**Lattice parameter a of Zr2Hf2CN3 (P3m1) as a function of pressure**

We look for the pressure that brings the lattice parameter a of Zr2Hf2CN3 (P3m1) to 3.147 Å. A deviation of 0.001 Å is allowed. The method is PBEsol, in VASP. The choice of setting is limited to 0, 1.5, 3 and 4.5 GPa.

We begin at 0 GPa and get 3.165 Å. So far the value is too high. Since pressure usually shortens the lattice parameters, we move to 1.5 GPa. The result is 3.159 Å.

The last two runs give a straight line. It reaches the target at about 4.5 GPa. We run at 4.5 GPa, the nearest setting, and get 3.147 Å. This is within the tolerance. The search ends.